Using CHGNet 0.3.0 in the chgnet package, we searched for the biaxial strain in the (0001) plane at which AlGa2P3 (P3m1) has a density of 3.41 g/cm³, within 0.01 g/cm³. Only -1, 0, +1 and +2 % are available as settings for the runs.

Starting at +2 %, we obtain 3.39 g/cm³.

It is known that stretching a crystal usually lowers its density. The result so far was too low, so the next setting was +1 %. This gave 3.41 g/cm³. This meets the target within the tolerance. The search required two runs.